For Si3GeC4 (Pmm2), we look for the pressure at which the lattice parameter b equals 2.8513 Å to within 0.0020 Å. Each run uses r2SCAN+rVV10 in VASP 6.6.1. Runs are possible only at 0, 1, 2 and 4 GPa, so the answer is limited to these settings.

Starting from 2 GPa, the calculation returns 2.8341 Å.

The current result is too low, and pressure usually shortens the lattice parameters. The search accordingly continues with 1 GPa and obtains 2.8434 Å.

A linear estimate from the last two runs puts the target near 0.2 GPa. We run at 0 GPa, the closest available setting, and obtain 2.8526 Å.

With this, the target is met and the search is complete.